Search over biaxial strain in the (010) plane for a set mean nearest-neighbour distance of Zn2Pb4Te5Se (Pm)

The question is which biaxial strain in the (010) plane brings the mean nearest-neighbour distance of Zn2Pb4Te5Se (Pm) to 2.814 Å, within 0.001 Å. Calculations with PET-MAD-S 1.6 in UPET 0.3.1 answer it. The set of possible settings is limited to -2.4, -1.6, -0.8 and 0 %.

The search starts at 0 %. The result is 2.824 Å.

So far the result is too high. Since stretching a crystal usually moves its atoms apart, the next setting is -1.6 %. It gave 2.818 Å.

Fitting a straight line to the last two points puts the target at about -2.67 %. The run at -2.4 %, the nearest option, gives 2.815 Å.

This matches the target within the tolerance. The search ends here.